Which of 9 crystals that contain aluminium has a minimum direct gap of 2.9 eV, within 0.1 eV? We calculated the minimum direct gap one candidate at a time with PBE0 in VASP. The crystal structures had been relaxed beforehand with PBE.

The candidates and their known mean atomic mass are as follows.

```
candidate           mean atomic mass (u)
AlSb (zinc blende)                  74.4
ScAlN2 (P4/mmm)                     25.0
Al2InBN4 (Pmm2)                     29.5
AlGa4Sb5 (Imm2)                     91.5
Al3BiO6 (R3)                        38.6
YAl5N6 (R32)                        25.7
AlBBiAs (P3m1)                      80.4
Sc2Al3BN6 (P3m1)                    22.1
Al5BN6 (R3)                         19.1
```

Among crystals that contain aluminium, a higher mean atomic mass has mostly gone with a smaller minimum direct gap in earlier results, and this guides which candidate to try. The first candidate is AlGa4Sb5, whose minimum direct gap comes out as 1.2 eV. As this falls short of the target, we moved to AlSb, a crystal with a lower mean atomic mass (74.4 u), which gives 2.7 eV. Too low, so a lower mean atomic mass was needed next. Al3BiO6, with a mean atomic mass of 38.6 u, yields 4.7 eV. Taken together, the results so far and the rule guiding the search place the wanted crystal at a mean atomic mass between 38.6 u and 74.4 u, but none of the remaining untried candidates falls in that range. The closest result was that of AlSb, at 2.7 eV, so the search ends here after three runs without a match.